Selecting from crystals of four elements by minimum direct gap

Which of 13 crystals of four elements has a minimum direct gap of 1.796 eV, within 0.040 eV? We calculate the minimum direct gap one candidate at a time with LDA in GPAW 26.7.0. The geometries used here come from earlier relaxations with rev-vdW-DF2. Each candidate's mean atomic mass is already available, as shown below.

| candidate | structure | mean atomic mass (u) |
|---|---|---|
| ScGe2SbS5 | P3m1 | 52.5 |
| HgPI2N | Amm2 | 99.9 |
| Zr2HfTiS8 | P3m1 | 55.4 |
| W3MoTe3Se5 | P3m1 | 118.8 |
| ZnGeSn2O4 | Cm | 54.9 |
| GeSnPCl | Pmn2_1 | 64.4 |
| WMo3Te6Se2 | Cm | 116.3 |
| Sn4TeSeS2 | Pm | 93.2 |
| MgGe2SnO4 | Cm | 44.0 |
| In2GeBi2S7 | P-3m1 | 78.7 |
| Ge5Sn3TeSe7 | Pm | 87.5 |
| Sn2Pb2Te3Se | Pm | 139.2 |
| Al2GaBN4 | P3m1 | 23.8 |

Since earlier results for crystals of four elements mostly pair a higher mean atomic mass with a smaller minimum direct gap, we choose candidates accordingly.

The first result, for Sn2Pb2Te3Se, is 0.473 eV. Since the value falls short, we try Al2GaBN4, whose mean atomic mass is lower at 23.8 u. It gives 1.815 eV. This is the crystal we were after, which completes the search.